### Minimum direct gap of Tl2O (R-3m) versus number of layers: search for a target value

Target: a minimum direct gap of 1.130 eV for Tl2O (R-3m), within 0.006 eV. The number of layers is varied, and each run is calculated with HSE03 in VASP. Structural relaxation preceded these calculations and was done with r2SCAN+D3(BJ). Runs can be made at 1, 2, 3 and 4 layers and at no other settings.

The run at 2 layers comes first and gives 1.215 eV. This is too high, and one run does not show which way to go. A second run at 1 layer gives 1.286 eV. The direction was wrong. A run on the other side, at 3 layers, gives 1.126 eV. With the target of 1.130 eV met within tolerance, no further run is needed. The search took three runs.